Goal: the biaxial strain in the (001) plane at which the density of HfTi2NbSi4 (Pmmm) reaches 6.44 g/cm³, within 0.01 g/cm³. Calculations with PBE in the unnamed code answer this. Calculations can be run at -2.4, -1.2, 0, +1.2 and +2.4 % and at no other settings.

The first result, at 0 %, is 6.32 g/cm³.

It is known that stretching a crystal usually lowers its density. With the value too low, the next setting is -2.4 %, and it gives 6.47 g/cm³.

Since the target falls between -2.4 % and 0 %, we try -1.2 % and get 6.40 g/cm³.

Outcome: no suitable setting. The results for the neighbours -2.4 % and -1.2 % enclose 6.44 g/cm³, both outside the tolerance. -2.4 % is closest, giving 6.47 g/cm³. The line through both results meets the target at roughly -1.9 %.

Runs to date, in order of execution:

| strain (%) | density (g/cm³) |
|---|---|
| 0 | 6.32 |
| -2.4 | 6.47 |
| -1.2 | 6.40 |